Which pressure gives Ba2HfTiO6 (P4/mmm) a mean nearest-neighbour distance of 2.1500 Å, within 0.0020 Å? Calculations with PBEsol, carried out in Quantum ESPRESSO, settle this. Calculations are available only at 0, 3, 6 and 12 GPa.

The initial run is made at 0 GPa and gives 2.1743 Å.

The value so far is too high. It is known that pressure usually brings the atoms closer together. The next run therefore uses 3 GPa, which gives 2.1621 Å.

A linear estimate from the last two results points to about 6.0 GPa. The closest setting that can be used is 6 GPa. It yields 2.1508 Å.

With this value the target is reached within the tolerance. The search is complete.